## Biaxial strain in the (100) plane as a control on the density of HfPtSe4 (P2/m)

Using PBE+D3(BJ) in VASP 6.6.1, we look for the biaxial strain in the (100) plane that brings the density of HfPtSe4 (P2/m) to 8.65 g/cm³, allowing a tolerance of 0.02 g/cm³. No settings other than -2.4, -1.2, 0, +1.2 and +2.4 % were considered in the runs.

At 0 %, the initial run returns 8.52 g/cm³. The current value is too low, and the physics offers a clear guide here: stretching a crystal usually lowers its density. Following this, the search turns to -1.2 %, where the value is 8.64 g/cm³. That result is close enough to the target, so no further runs are needed. In total the search took two runs.